The question is which of 9 crystals of space group C2/m has a minimum direct gap of 2.42 eV, within 0.09 eV. The minimum direct gap is calculated for one candidate at a time with PBE+D3(BJ) in the unnamed code. The formation energy of each candidate is known from earlier calculations and is listed below.

| candidate | formation energy (eV/atom) |
|---|---|
| MgZnCl4 | -1.60 |
| GaInSe2 | -0.47 |
| Zr2Cd2P3Cl3 | -0.80 |
| Sb2As2Te3S3 | -0.14 |
| HfPt2Se6 | -0.64 |
| MgCdI4 | -1.12 |
| Sc2Sb2Te3S3 | -0.87 |
| Zr3Se4S2 | -1.45 |
| Hf2Se3S | -1.42 |

For crystals of space group C2/m, those whose formation energy is higher have mostly had a minimum direct gap that is smaller, according to earlier results. That guides which candidate comes next.

First candidate: MgZnCl4, with a minimum direct gap of 4.54 eV. Too high, so I pick Sc2Sb2Te3S3, whose formation energy is higher at -0.87 eV/atom. Its result is 0.23 eV. A linear estimate from the last two results gives a formation energy of about -1.24 eV/atom. The closest remaining candidate is MgCdI4 (-1.12 eV/atom). Its result is 2.48 eV. With this, the crystal that meets the target of 2.42 eV is found, and the search ends.